Which strain along [001] under uniaxial stress gives Cr2Al (I4/mmm) a volume per atom of 12.26 Å³, within 0.01 Å³? To find out, we ran TM calculations in VASP 6.6.1 at several settings. The calculations are restricted to the following settings: 0, +0.5, +1 and +1.5 %.

The first run, at 0 %, gives 12.20 Å³. With the value too low, the choice of the next setting follows from the fact that stretching a crystal usually gives it more volume. Accordingly, +1 % is tried next, and it yields 12.26 Å³. The result is close enough to the target of 12.26 Å³, and the search stops after two runs.